Finding the strain along [001] under uniaxial stress that gives LaH2 (fluorite) a set maximum zone-centre phonon frequency without LO shift

PBE calculations in SIESTA are used to find the strain along [001] under uniaxial stress at which LaH2 (fluorite) has a maximum zone-centre phonon frequency without LO shift of 936.5 cm⁻¹, to within 0.4 cm⁻¹. The available settings are -0.75, 0, +0.75 and +1.5 %, and no runs can be made at other values.

The first run, at 0 %, gives 937.3 cm⁻¹. Above target. To find the direction, a second run at +1.5 %: 933.8 cm⁻¹.

The results at 0 % and +1.5 % lie on either side of the target. +0.75 % lies between them and gives 936.3 cm⁻¹. That is near enough to 936.5 cm⁻¹, so the search ends after three runs.